Which of 11 crystals that contain sulfur has a band gap of 4.150 eV, within 0.090 eV? I calculate the band gap with PBE0@PBE in GPAW, one candidate at a time. I took crystal structures that had already been relaxed with PBEsol.

I list the known mean atomic mass for each candidate here.

| candidate | mean atomic mass (u) |
|---|---|
| Cd2SeS (Cm) | 84.0 |
| BaMgS2 (P4/mmm) | 56.4 |
| B2CS (R3m) | 16.4 |
| Mg2Cd2TeSeS2 (Cmm2) | 68.0 |
| ZnCd2S3 (Cmc2_1) | 64.4 |
| Cd5HgTe5S (Cm) | 119.4 |
| KLuS2 (R-3m) | 69.5 |
| ZnS (P6_3mc) | 48.7 |
| BiSbTe2S (Pm) | 123.6 |
| Al2S3 (R-3c) | 30.0 |
| Zn2Be2Te3S (Cm) | 70.5 |

I choose the candidates using a trend from earlier results: among crystals that contain sulfur, the band gap is mostly smaller where the mean atomic mass is higher. The first candidate is Zn2Be2Te3S, and its band gap comes out as 2.883 eV. The result is below the target. I therefore choose Al2S3, with a lower mean atomic mass of 30.0 u, and get 4.090 eV. With this result I have found the crystal I was looking for.